Which biaxial strain in the (001) plane gives ZnCd2WN4 (Pc) a minimum direct gap of 1.53 eV, within 0.01 eV? Each run is a PBEsol calculation in VASP. Runs are limited to -1.5, -0.75, 0, +0.75 and +1.5 %.

Initial setting -1.5 % gives 1.74 eV. First run at an extreme setting: the value is too high. All remaining settings lie on one side of it. Next is 0 %, with a result of 1.60 eV. A straight line through the last two runs reaches the target at about +0.75 %. Nearest available setting: +0.75 %, giving 1.53 eV. That lies close enough to the target of 1.53 eV, and the search stops here after three runs.